Using PBE in VASP, candidates from 13 crystals of space group Cm are calculated one after another until one has a Fermi velocity of 6.84 ×10⁵ m/s, within 0.20 ×10⁵ m/s. Earlier calculations give the following volume per atom for the candidates.

| candidate | volume per atom (Å³) |
|---|---|
| VMoH | 10.6 |
| Co2RhRu | 12.4 |
| Ni2PI | 18.3 |
| GaInSbN | 20.8 |
| TaVCN | 10.2 |
| AlInSbN | 20.4 |
| InBSbN | 20.1 |
| Co2CuRu | 12.0 |
| CoPd2Pt | 14.5 |
| InAlSb2 | 26.0 |
| BaSrMg2 | 39.0 |
| VCrH | 9.0 |
| MnCoPd2 | 14.1 |

The choice is guided by earlier results for crystals of space group Cm: where the volume per atom is larger, the Fermi velocity is mostly higher as well.

First: MnCoPd2, with a Fermi velocity of 3.22 ×10⁵ m/s. To bring the value up, InAlSb2 follows, whose volume per atom of 26.0 Å³ is larger. Result: 8.25 ×10⁵ m/s. The last two results, on a straight line, call for a volume per atom near 22.7 Å³. GaInSbN comes closest with 20.8 Å³ and gives 6.07 ×10⁵ m/s. Outcome: no match. The results and the search rule set a window for volume per atom from 20.8 Å³ to 26.0 Å³. No untried candidate lies in the window. The closest result was 6.07 ×10⁵ m/s, for GaInSbN.